The question is which of 9 crystals of space group F-43m has a density of 9.14 g/cm³, within 0.20 g/cm³. The density is calculated for one candidate at a time with r2SCAN+SOC in the unnamed plane-wave code. The table below lists the mean atomic mass, already known, for each candidate.

| candidate | mean atomic mass (u) |
|---|---|
| Al6GaBP8 | 30.6 |
| Li2AuBi | 105.0 |
| TiAl2Ru | 50.7 |
| Na2CdGe | 57.8 |
| CsRbPtCl6 | 69.6 |
| Li2AgBi | 82.7 |
| K2ScBO4 | 24.7 |
| LiInAuSn | 109.4 |
| Li2HgBi | 105.9 |

For crystals of space group F-43m, earlier results point to a link: a higher mean atomic mass usually comes with a higher density. The search uses this as a guide. First in line is Al6GaBP8, whose density is 2.63 g/cm³. The value lies below the target, so the search turns to a higher mean atomic mass and takes LiInAuSn, at 109.4 u. This gives 8.95 g/cm³. This crystal is the one the search was looking for, found after two runs.